### Selecting among sheets that contain selenium by their minimum direct gap

The question addressed here is which of 10 sheets that contain selenium reaches a minimum direct gap of 0.615 eV, allowing a deviation of 0.040 eV. Candidates were calculated singly with rev-vdW-DF2 in VASP.

Values of the mean nearest-neighbour distance from earlier calculations are available for all candidates and are shown in the table.

| candidate | form | mean nearest-neighbour distance (Å) |
|---|---|---|
| AlSe | 3 layers | 2.47 |
| WMo2Se6 | single layer | 2.54 |
| HfSeS | 2 layers | 2.59 |
| InSbTe2Se | single layer | 2.94 |
| BiSb3Te2Se4 | 2 layers | 2.87 |
| GeSnSeS | 4 layers | 2.57 |
| WMoSe4 | 2 layers | 2.54 |
| W3Se2S4 | 2 layers | 2.44 |
| ZrHfSe4 | 2 layers | 2.68 |
| ScGe2SbSe5 | single layer | 2.76 |

Among sheets that contain selenium, a larger mean nearest-neighbour distance has in earlier results mostly gone together with a smaller minimum direct gap, and the search makes use of this.

The search begins with ZrHfSe4, which gives 0.374 eV. To raise the result, a candidate with a smaller mean nearest-neighbour distance is needed. HfSeS, at 2.59 Å, gives 0.631 eV. This crystal meets the target within the tolerance and is the one sought.